A search among crystals that contain aluminium for a given band gap

This search goes through 11 crystals that contain aluminium to find one with a band gap of 3.9 eV within 0.2 eV. The calculations use HSE06 in VASP 6.6.1, one crystal at a time. The crystal structures used here had been relaxed beforehand with rev-vdW-DF2. The mean atomic mass of each candidate is already known and is listed in the following table.

\begin{tabular}{lr}
\hline
candidate & mean atomic mass (u) \\
\hline
AlSiS (R-3m) & 29.04 \\
AlIn2B3As6 (P-6) & 61.55 \\
AlBSb2 (Pmma) & 70.33 \\
AlB2N3 (P6\_3/mcm) & 15.10 \\
AlBSb2 (C2/m) & 70.33 \\
AlIn2B3N6 (P-6) & 31.09 \\
AlB5N6 (Amm2) & 13.76 \\
AlBCO (P3m1) & 16.45 \\
AlBN2 (P-62m) & 16.45 \\
Al2PCl (P-6m2) & 30.10 \\
AlFeBi2O6 (Pmm2) & 59.68 \\
\hline
\end{tabular}

For crystals that contain aluminium, previous results indicate that the band gap is mostly smaller where the mean atomic mass is higher. This trend is used to choose candidates.

Starting with AlBSb2 (C2/m), we obtain a band gap of 0.0 eV.

To bring the value up, we go to a lower mean atomic mass. The candidate AlBCO, at 16.45 u, gives 2.4 eV.

Since the value is too low, the next candidate is AlB5N6, with a lower mean atomic mass of 13.76 u. Its result is 3.8 eV.

The search is complete after three runs, with this crystal as the result.